Using PBE in the unnamed plane-wave code, we search for the biaxial strain in the (0001) plane that gives CrFeO3 (R-3) a maximum zone-centre phonon frequency without LO shift of 592 cm⁻¹, within 1 cm⁻¹. Calculations were possible only at -2, -1, 0, +1 and +2 %.

We start at −1 %, which gives 605 cm⁻¹.

The value is above the target. With only one run we cannot tell which direction helps, so we try +1 % as well, which gives 592 cm⁻¹. With this result inside the tolerance, we can stop the search.